This section determines, by PET-OMAD-S calculations in UPET 0.3.1, the biaxial strain in the (001) plane that brings the strain normal to the plane of ScAs (rock salt) to 0.6 % within 0.1 %. Only the settings -2, -1, +1 and +2 % can be computed.

Starting at +2 %, the result is -0.6 %. The current result is too low, and a crystal that is stretched in a plane usually gets thinner across it. The search therefore moves to +1 %. Result: -0.3 %. A straight line through the last two runs reaches the target at about -2.0 %. The nearest available setting is -2 %, which gives 0.6 %. With this result the target of 0.6 % is reached within the tolerance, and the search stops.